Calculations with PBEsol in VASP were used to find the strain along [001] under uniaxial stress at which Cu2PdPtO4 (P2/m) attains a mean nearest-neighbour distance of 1.9293 Å, within 0.0010 Å. Only the values -3, -2, -1 and 0 % can be sampled in the calculations.

Initially, a value of 1.9422 Å was obtained at 0 %. Because stretching a crystal usually moves its atoms apart, a value that is too high indicates on which side the next setting should lie. Accordingly, −2 % was tried, with a result of 1.9322 Å. By a linear estimate, the target is reached at about −2.6 %. The run at the nearest setting, −3 %, yielded 1.9256 Å. No setting was found to meet the target. Results for −3 % and −2 %, which are adjacent among the available settings, enclose 1.9293 Å, yet both lie outside the tolerance. Linear interpolation places the target near −2.4 %. The closest result, 1.9322 Å, was obtained for −2 %.